# Searching crystals of space group I-42d for a wanted maximum zone-centre phonon frequency without LO shift

Which of 10 crystals of space group I-42d has a maximum zone-centre phonon frequency without LO shift of 249.7 cm⁻¹, within 7.0 cm⁻¹? We calculate the maximum zone-centre phonon frequency without LO shift with PET-OMat-S in UPET, one candidate at a time.

We do not need to calculate the mean atomic mass. It is known for all candidates:

| candidate | mean atomic mass (u) |
|---|---|
| CuPbP2 | 83.2 |
| KCoO2 | 32.5 |
| AlAgSe2 | 73.2 |
| AlGaBi2 | 128.7 |
| LiInS2 | 46.5 |
| LiAlS2 | 24.5 |
| MgHfAs2 | 88.2 |
| LiGaS2 | 35.2 |
| GeSe2 | 76.9 |
| Ga2SnTe | 96.4 |

To choose, we use what earlier results show for crystals of space group I-42d. Those with a higher mean atomic mass mostly have a lower maximum zone-centre phonon frequency without LO shift. First up is CuPbP2, with a maximum zone-centre phonon frequency without LO shift of 316.6 cm⁻¹. Too high. The next candidate should have a higher mean atomic mass. We choose Ga2SnTe, whose mean atomic mass is 96.4 u, and get 221.4 cm⁻¹. The linear estimate from the last two results is a mean atomic mass of about 92.5 u. MgHfAs2, at 88.2 u, is the nearest one left. Its result is 240.6 cm⁻¹. So far the results point to a window. The wanted crystal should have its mean atomic mass between 83.2 u and 88.2 u. That follows from the data and from the rule we searched by. But no untried candidate sits in that window, so the search closes empty. Closest so far: MgHfAs2, with 240.6 cm⁻¹.